**Determination of the biaxial strain in the (11-20) plane at which InTlP2 (R3m) attains a target density**

We searched for the biaxial strain in the (11-20) plane that brought the density of InTlP2 (R3m) to 5.86 g/cm³, within 0.01 g/cm³, using MACE-MPA-0+D3(BJ) calculations performed with MACE 0.3.16. The grid of settings comprised -2, -1, 0, +1 and +2 % only.

At 0 %, the initial calculation yielded 5.98 g/cm³. Because stretching a crystal usually lowers its density, and the result up to that point was too high, +2 % was chosen next. It gave 5.86 g/cm³. The value was within the tolerance, and the search was complete after two runs.